Which of 11 point defects in crystals that contain sodium has a substitution energy of −1.511 eV, within 0.200 eV? The substitution energy is calculated for one candidate at a time, with SevenNet-0 in SevenNet.

The table below shows the distance to the site's neighbours for each candidate. The values come from earlier calculations.

```
candidate  crystal structure                      defect  mean distance to neighbours (Å)
K2NaInP2                C2/c  Mg-doped, cell of 24 atoms                             2.68
KNaTa2O6              P4/mmm   N-doped, cell of 40 atoms                             1.99
Na3PSe4              P-42_1c  Sb-doped, cell of 32 atoms                             2.53
Na2CdSiO4             C222_1  Ge-doped, cell of 32 atoms                             1.78
Cs2NaInF6              Fm-3m  Li-doped, cell of 40 atoms                             2.44
Na2BiSbO4                 C2   N-doped, cell of 32 atoms                             2.29
Na2SO4                  Fddd   F-doped, cell of 28 atoms                             2.21
Na2PdC2                P-3m1   P-doped, cell of 30 atoms                             1.59
NaCrSe2                 R-3m  Ca-doped, cell of 28 atoms                             2.96
NaS2                   I-42d  Se-doped, cell of 24 atoms                             2.27
Na5Li3                 Im-3m  Bi-doped, cell of 32 atoms                             3.29
```

We choose candidates using a trend in earlier results for point defects in crystals that contain sodium. In these, the substitution energy is mostly lower when the distance to the site's neighbours is larger.

First, Ge-doped Na2CdSiO4 is calculated. The result is 3.333 eV. The result is above the target. The next choice is Ca-doped NaCrSe2, with a larger distance to the site's neighbours of 2.96 Å. It gives −1.497 eV. The result is close enough to the target of −1.511 eV. This crystal is the answer, found after two runs.